Of 10 sheets that contain bromine, one with an ionisation energy of 6.80 eV, within 0.08 eV, is sought. Each candidate is calculated in turn with PBE+D3(BJ) in the unnamed code.

Earlier calculations give the following values of mean nearest-neighbour distance for the candidates.

| candidate | form | mean nearest-neighbour distance (Å) |
|---|---|---|
| AlBr3 | 3 layers | 2.5090 |
| AuBr | 2 layers | 2.4906 |
| NaLiNb2Br12 | single layer | 2.5518 |
| HfBrN | 3 layers | 2.3327 |
| Nb2SeS3Br4 | 3 layers | 2.4289 |
| CdBr2 | single layer | 2.7992 |
| CrBr2 | single layer | 2.5294 |
| IrBr3 | single layer | 2.5000 |
| LiBiBr2Cl2 | 2 layers | 2.6639 |
| CaCdBr4 | single layer | 2.8258 |

The choice is guided by earlier results for sheets that contain bromine, in which those with a larger mean nearest-neighbour distance mostly also have a higher ionisation energy. For IrBr3, the first candidate, the ionisation energy is 5.70 eV. Too low, so a crystal with a larger mean nearest-neighbour distance is next: LiBiBr2Cl2, with mean nearest-neighbour distance 2.6639 Å. It gives 6.79 eV. The target is 6.80 eV, and this crystal meets it. Total: two runs.